Among 12 crystals that contain magnesium, which reaches a bulk modulus of 130 GPa to within 4 GPa? Calculations with VASP 6.6.1 at the PBE level, one crystal at a time, decide it.

The table lists the formation energy of each candidate, taken from earlier calculations.

```json
[
  {"candidate": "CaMgZnN2", "structure": "P2/c", "formation energy (eV/atom)": -0.60},
  {"candidate": "Mg4ZnO5", "structure": "C2/m", "formation energy (eV/atom)": -2.45},
  {"candidate": "MgGa4CdO8", "structure": "F-43m", "formation energy (eV/atom)": -1.87},
  {"candidate": "MgCdS2", "structure": "R3m", "formation energy (eV/atom)": -1.02},
  {"candidate": "Mg6SiGeSn", "structure": "Imm2", "formation energy (eV/atom)": -0.19},
  {"candidate": "Y2Mg3As4", "structure": "P-43m", "formation energy (eV/atom)": -0.76},
  {"candidate": "Mg2CdHgTe3S", "structure": "Pmm2", "formation energy (eV/atom)": -0.63},
  {"candidate": "MgIn4CdO8", "structure": "F-43m", "formation energy (eV/atom)": -1.66},
  {"candidate": "MgSnAs2", "structure": "P3m1", "formation energy (eV/atom)": -0.26},
  {"candidate": "Mg3ZnTeS3", "structure": "Amm2", "formation energy (eV/atom)": -1.12},
  {"candidate": "Mg6TeSe5", "structure": "P3m1", "formation energy (eV/atom)": -1.18},
  {"candidate": "Sr2MgWO6", "structure": "Fm-3m", "formation energy (eV/atom)": -2.76}
]
```

Earlier results for crystals that contain magnesium show that those with a higher formation energy mostly have a lower bulk modulus, which guides the choice.

The search begins with CaMgZnN2, at 109 GPa. Too low. Next is MgCdS2, with the lower formation energy of −1.02 eV/atom, giving 55 GPa. With MgCdS2, the value went the wrong way, which shows that the formation energy is not the only factor. We go on. Since the value is too low, we pick Mg4ZnO5 with its lower formation energy (−2.45 eV/atom) and obtain 154 GPa. The last two results, joined by a straight line, suggest a formation energy of roughly −2.10 eV/atom. The remaining candidate nearest to it, MgGa4CdO8 at −1.87 eV/atom, yields 158 GPa. Contrary to the rule of thumb, MgGa4CdO8 moved the result away from the target. The formation energy alone does not decide, and the search continues. Since the value is too high, we pick Mg6TeSe5 with its higher formation energy (−1.18 eV/atom) and obtain 43 GPa. A straight line through the last two results puts the target at a formation energy of about −1.70 eV/atom. Closest among those left is MgIn4CdO8 (−1.66 eV/atom), which gives 128 GPa. That matches 130 GPa within tolerance, and this crystal is the one looked for, found after six runs.